### Crystals that contain nickel screened by maximum zone-centre phonon frequency without LO shift

Task: among 9 crystals that contain nickel, find one with a maximum zone-centre phonon frequency without LO shift of 373.9 cm⁻¹, within 8.0 cm⁻¹. The maximum zone-centre phonon frequency without LO shift is calculated one candidate at a time with LDA in SIESTA. Candidates and their volume per atom, from earlier calculations:

```
candidate          volume per atom (Å³)
NiIrSi4 (P4/mmm)                   13.9
NiTe (NiAs type)                   17.5
Ni2TeSe (P4mm)                     17.7
In2NiCu (P2/m)                     16.9
NiCu7 (C2/m)                       10.7
AlGaNi2 (Heusler)                  11.4
NiSi (Pmmn)                        11.0
Al7Ni (I4/mmm)                     14.5
Ni2RuGe6 (P-3m1)                   15.5
```

The choice rests on earlier results for crystals that contain nickel. There, the maximum zone-centre phonon frequency without LO shift is mostly lower where the volume per atom is larger. To begin, NiSi was calculated. It gives 431.8 cm⁻¹. Too high. A crystal with a larger volume per atom comes next: NiIrSi4, at 13.9 Å³. It gives 439.2 cm⁻¹. The rule of thumb fails for NiIrSi4, whose result drifted from the target. More than volume per atom is at work. To bring the value down, the next candidate has a larger volume per atom: In2NiCu (16.9 Å³). It returns 260.9 cm⁻¹. The last result is below the target, so the search moves to a smaller volume per atom. Al7Ni, with 14.5 Å³, gives 379.0 cm⁻¹. The search ends with Al7Ni, at 379.0 cm⁻¹, after four runs.